The following question is considered: at which strain along [110] under uniaxial stress is a volume per atom of 24.084 Å³ obtained for Mg2GaCuSe4 (I-42m), within 0.010 Å³? It is answered by calculations with r2SCAN in the unnamed plane-wave code. The settings open to calculation are restricted to 0, +0.8, +1.6 and +2.4 %.

The search is begun at 0 %, where 24.014 Å³ is obtained. Because the current result is too low and stretching a crystal usually gives it more volume, the search proceeds to +1.6 %. The value found there is 24.162 Å³. From a straight line through the two most recent results, the target is expected at about +0.76 %. At +0.8 %, the closest setting available, 24.090 Å³ is obtained. With this result the target of 24.084 Å³ is reached within the tolerance, and the search is ended.